Among 11 crystals that contain lutetium, a crystal with a shear modulus of 44.06 GPa (tolerance 3.00 GPa) is sought. Each candidate is calculated separately with SevenNet-l3i5 in SevenNet. Table: mean nearest-neighbour distance of each candidate, taken from earlier calculations.

```
candidate	structure	mean nearest-neighbour distance (Å)
LaLuAl2O6	P4/mmm	2.0223
Lu4Ti3O12	R-3	2.0093
LuTeF	R-3m	2.6662
Lu3AlO6	R-3	2.0231
LuAlIn2O6	R3	2.0206
CsRbLu2Se4	P1	3.0094
Lu4MgHgS8	F-43m	2.5831
Lu2YF9	P-3m1	2.2197
LuYZrTa	Pmm2	3.1019
LuScTi2O7	C2/c	1.8977
Lu4Zn2CuIr	R-3m	2.9394
```

Among crystals that contain lutetium, a larger mean nearest-neighbour distance has mostly gone with a lower shear modulus in earlier results. The next candidate is chosen on this basis.

Run 1, CsRbLu2Se4: 20.46 GPa.

The value is too low. LuTeF, with its smaller mean nearest-neighbour distance of 2.6662 Å, is calculated next and yields 21.91 GPa.

To raise the result, Lu2YF9 is chosen, whose mean nearest-neighbour distance is smaller (2.2197 Å). Its value is 44.61 GPa.

The result agrees with the target of 44.06 GPa within the tolerance. This crystal is therefore the one sought, found after three runs.